The aim was a density of 3.997 g/cm³ for Ge4Se5S3 (C2), to within 0.010 g/cm³, by adjusting the biaxial strain in the (001) plane. The calculations used PBE in Quantum ESPRESSO 7.5. Runs are possible at -2, -1, 0, +1 and +2 % and at no other settings.

At 0 %, the calculation gives 3.851 g/cm³.

At this point the result is too low. It is known that stretching a crystal usually lowers its density, so the search moves to -2 %. This gives 3.990 g/cm³. The result is within the tolerance, which ends the search after two runs.